### Search for a target effective hole mass among crystals that contain mercury

Which of 17 crystals that contain mercury has an effective hole mass of 0.254 mₑ, within 0.020 mₑ? To answer this, the effective hole mass is calculated for one candidate at a time with GLLB-SC in GPAW 26.7.0. The calculations start from structures previously relaxed with PBEsol.

For each candidate, the minimum direct gap is known from earlier calculations and is given here.

\begin{tabular}{lr}
\hline
candidate & minimum direct gap (eV) \\
\hline
Zn5HgTe5S (Cm) & 1.1 \\
Zn6CdHgS8 (P3m1) & 1.9 \\
ZnCd2HgSe4 (P-4m2) & 0.9 \\
Mg3HgSeS3 (P3m1) & 2.6 \\
ZnHgSnSe2S2 (C2) & 1.8 \\
MgZnHgS3 (P3m1) & 2.1 \\
HgPbSe2 (P3m1) & 1.2 \\
Cd3HgSeS3 (Pm) & 1.3 \\
MgCdHgSe3 (P3m1) & 1.0 \\
CdHgSnSe2S2 (C2) & 1.8 \\
MgBeHg2S4 (P3m1) & 1.1 \\
MgHgS2 (R3m) & 1.8 \\
Cd5HgTe5S (Cm) & 1.0 \\
Zn2BeHgTe4 (C2) & 1.7 \\
BeHgS2 (R3m) & 1.9 \\
HgPbSeS (P3m1) & 1.4 \\
BeHgS2 (P-4m2) & 2.2 \\
\hline
\end{tabular}

Guided by earlier results for crystals that contain mercury, in which a larger minimum direct gap mostly came with a larger effective hole mass, the search picks its candidates accordingly. The first candidate is ZnCd2HgSe4, with a calculated effective hole mass of 0.170 mₑ. Since the result falls short of the target, the next candidate is HgPbSe2, with a larger minimum direct gap of 1.2 eV. Its result is 0.590 mₑ. Because the last result is too high, MgCdHgSe3 is chosen next for its smaller minimum direct gap, 1.0 eV. It yields 0.212 mₑ. The value is below the target. Moving to a larger minimum direct gap, the search turns to Zn5HgTe5S (1.1 eV), which gives 0.240 mₑ. Since its value falls within the tolerance, this crystal is the one sought.